**Strain along [100] under uniaxial stress as a means of setting the volume per atom of Hf2SiGeO8 (I-4)**

For Hf2SiGeO8 (I-4), the question is which strain along [100] under uniaxial stress brings the volume per atom to 10.03 Å³, within 0.01 Å³. This is answered by calculations with PBEsol in Quantum ESPRESSO. Runs are limited to -3, -1.5, 0, +1.5 and +3 %, and no intermediate settings are available.

We begin at 0 %, which gives 9.97 Å³.

Physically, stretching a crystal usually gives it more volume. As the value so far is too low, the next run was made with +1.5 %, which yields 10.03 Å³. This agrees with the target of 10.03 Å³ within the tolerance, and the search ends after two runs.